How to set the pressure so that GaAlAs2 (R3m) reaches a chosen band gap

To find the pressure that brings the band gap of GaAlAs2 (R3m) to 1.408 eV (within 0.008 eV), I ran a series of r2SCAN calculations with GPAW. The settings available are 0, 0.5, 1, 1.5 and 2 GPa. No other values can be run.

The run at 0 GPa is the starting point, and it yields 1.346 eV. Since the opening run sat at an extreme of the available settings and fell short, there is only one direction left to go. The next choice is therefore 0.5 GPa, which gives 1.387 eV.

The last step helped but fell short, so the next run goes further, to 1 GPa. The result is 1.427 eV. This is a case where the available settings are simply too coarse. The results for the neighbours 0.5 GPa and 1 GPa bracket 1.408 eV, but neither is within tolerance. The nearest is 1 GPa, at 1.427 eV. A straight-line interpolation between the two suggests about 0.76 GPa.